One at a time, 13 films with (100) faces are calculated with PBE in Quantum ESPRESSO 7.5 until one gives a minimum direct gap of 3.370 eV within 0.100 eV. Previously calculated values of the mean nearest-neighbour distance for all candidates are collected in the table that follows.

```json
[
  {"candidate": "GaAlN2(100)", "crystal structure": "Pmn2_1", "film": "6.3 Å", "mean nearest-neighbour distance (Å)": 1.850},
  {"candidate": "Li2CN2(100)", "crystal structure": "I4/mmm", "film": "5.6 Å", "mean nearest-neighbour distance (Å)": 1.546},
  {"candidate": "YAl3N4(100)", "crystal structure": "C2/m", "film": "19.8 Å", "mean nearest-neighbour distance (Å)": 1.997},
  {"candidate": "Pb3SeS2(100)", "crystal structure": "C2/m", "film": "12.9 Å", "mean nearest-neighbour distance (Å)": 2.823},
  {"candidate": "PbSbBrO2(100)", "crystal structure": "I4mm", "film": "3.9 Å", "mean nearest-neighbour distance (Å)": 2.323},
  {"candidate": "TiSnO4(100)", "crystal structure": "I-4m2", "film": "3.9 Å", "mean nearest-neighbour distance (Å)": 1.914},
  {"candidate": "BaSrZr2O6(100)", "crystal structure": "I-42m", "film": "11.8 Å", "mean nearest-neighbour distance (Å)": 2.155},
  {"candidate": "SiGeO4(100)", "crystal structure": "Cmmm", "film": "15.3 Å", "mean nearest-neighbour distance (Å)": 1.796},
  {"candidate": "SiO2(100)", "crystal structure": "–", "film": "13 Å, O at the surface", "mean nearest-neighbour distance (Å)": 1.753},
  {"candidate": "In3SbP2(100)", "crystal structure": "I-4m2", "film": "4.4 Å", "mean nearest-neighbour distance (Å)": 2.566},
  {"candidate": "K4I2O(100)", "crystal structure": "I4/mmm", "film": "10.7 Å", "mean nearest-neighbour distance (Å)": 2.894},
  {"candidate": "Ga2O3(100)", "crystal structure": "–", "film": "12 Å, Ga at the surface", "mean nearest-neighbour distance (Å)": 1.887},
  {"candidate": "CdHg4Se5(100)", "crystal structure": "I-4m2", "film": "6.6 Å", "mean nearest-neighbour distance (Å)": 2.650}
]
```

Earlier results for films with (100) faces indicate that those with a larger mean nearest-neighbour distance mostly have a smaller minimum direct gap, which is used to guide the search.

1. We begin with GaAlN2(100), obtaining 2.214 eV.
2. A smaller mean nearest-neighbour distance is needed, and Li2CN2(100) (1.546 Å) is calculated next, returning 3.435 eV.

Since this agrees with the target of 3.370 eV, the search ends with this crystal.